Among 12 crystals that contain lead, the task is to find one with a formation energy of -0.609 eV/atom, within 0.090 eV/atom. The formation energy is calculated with SevenNet-l3i5 in SevenNet 0.13.0, one candidate at a time. Previous calculations provide the volume per atom for all candidates, summarised here.

```
candidate   structure  volume per atom (Å³)
SnPbTeSe       P4/mmm                 31.75
TiPbN2          P-6m2                 14.67
CaNb2PbO6        P4mm                 13.54
GePbSeS        P4/mmm                 25.45
CdPbTe2          P3m1                 41.96
LaAl2Pb2        P-3m1                 28.88
Ge7Pb            Pmm2                 25.90
Ga2PbO4          Ama2                 15.80
Cd5PbSe3S3       P3m1                 29.61
Sc2SnPbO6        Pmm2                 16.02
SrIr2PbO6      Pmn2_1                 12.83
TaAlPb2O6        Amm2                 12.59
```

Earlier results for crystals that contain lead show that those with a larger volume per atom mostly have a higher formation energy. This guides the choice of candidates. The first candidate is CdPbTe2, and its formation energy comes out at -0.350 eV/atom. The result is above the target. We therefore move to a crystal with a smaller volume per atom, namely Cd5PbSe3S3 (29.61 Å³), which gives -0.583 eV/atom. This crystal meets the requirement, and the search ends here.